## Finding the biaxial strain in the (001) plane at which Na2Li3F5 (I4/mmm) reaches a target strain normal to the plane

At what biaxial strain in the (001) plane is the strain normal to the plane of Na2Li3F5 (I4/mmm) 1.50 %, to within 0.20 %? We find out with PBEsol calculations in VASP 6.6.1. Runs are possible only at -3, -1.5, +1.5 and +3 %.

The first run, at -1.5 %, gives 0.79 %. With the value too low, the search turns to -3 %, because a crystal that is stretched in a plane usually gets thinner across it. The run gives 1.63 %. This meets the target of 1.50 % within the tolerance, and the search stops. Between the runs, an interpolation puts exactly 1.50 % at about -2.77 %.